**Share of Se replaced by P needed for a target density of states near the Fermi level of Ti2TaSe6 (sheet)**

For Ti2TaSe6 (sheet), the density of states near the Fermi level depends on the share of Se replaced by P. Runs with r2SCAN+SOC in the unnamed code find the share of Se replaced by P that gives 0.36 states/eV per atom, within 0.01 states/eV per atom. The structures used here come from a relaxation with r2SCAN. That step came first. Calculations can be done at 0, 5.56, 8.33 and 16.67 % and at no other setting.

At 0 %, the first run gives 0.45 states/eV per atom. The value from the first run is too high. That run used an extreme setting, so only one direction is left. We take 8.33 % next. The result is 0.36 states/eV per atom. This is within the tolerance. The search ends.